Which of the films with (11-20) faces has the wanted electron affinity

The question: which of 12 films with (11-20) faces has an electron affinity of 1.5 eV, within 0.1 eV? The electron affinity is calculated with r2SCAN+rVV10 in VASP, for one candidate at a time. Structural relaxation was done first, with PBEsol, not with the method used for the values here. Each candidate's band gap is already known from earlier work. Here they are.

| candidate | crystal structure | film | band gap (eV) |
|---|---|---|---|
| MgZn2S3(11-20) | R3m | 7.7 Å | 3.4 |
| Hg2TeSe(11-20) | R3m | 11.2 Å | 0.5 |
| KBiS2(11-20) | R-3m | 12.3 Å | 2.1 |
| GaAlN2(11-20) | R3m | 9.4 Å | 2.5 |
| LiGaS2(11-20) | – | 8 Å, S at the surface | 2.6 |
| In3As2P(11-20) | P3m1 | 8.5 Å | 1.3 |
| Si2GeSn(11-20) | R3m | 8.2 Å, H-capped | 1.4 |
| AlBN2(11-20) | P3m1 | 5.7 Å | 2.7 |
| KCaCO3F(11-20) | – | 8 Å, O at the surface | 4.6 |
| GaBiO3(11-20) | R3c | 8.3 Å | 2.6 |
| GeSnTeSe(11-20) | R3m | 4.2 Å | 0.9 |
| YCuO2(11-20) | R-3m | 3.5 Å | 2.8 |

For films with (11-20) faces, earlier results link band gap and electron affinity. Where the band gap is larger, the electron affinity is mostly smaller. That steers the search.

1. Si2GeSn(11-20) comes first. Its electron affinity is 3.3 eV.
2. That is too high. So we pick a crystal with a larger band gap: MgZn2S3(11-20), whose band gap is 3.4 eV. It gives 3.1 eV.
3. A larger band gap should bring the value down. So we try KCaCO3F(11-20), at 4.6 eV. The result is 1.5 eV.

This is the crystal we were looking for.